## Screening of crystals that contain magnesium by band gap

Goal: find among 8 crystals that contain magnesium one with a band gap of 0.9 eV within 0.1 eV. Candidates are calculated one after another using PBE in FLEUR. Relaxation of the structures preceded these runs and used PBEsol.

Already available for all candidates: the mean atomic mass.

| candidate | structure | mean atomic mass (u) |
|---|---|---|
| LiMgPt4 | P-6 | 135.3 |
| MgZn2O3 | P6_3mc | 33.8 |
| MgPdTe4 | P2_1/c | 106.9 |
| MgZnPI | P3m1 | 61.9 |
| MgHfTiPbO6 | F-43m | 55.4 |
| MgCd | Amm2 | 68.4 |
| MgHg3O4 | P3m1 | 86.3 |
| MgZn2Se2S | I-4m2 | 57.5 |

Known trend for crystals that contain magnesium: as mean atomic mass rises, band gap mostly falls. The choice of candidates follows this.

The search starts with MgPdTe4, which gives 0.0 eV. Too low. So the next pick has a lower mean atomic mass. MgZnPI, with 61.9 u, gives 0.9 eV. This crystal fits. The search is complete after two runs.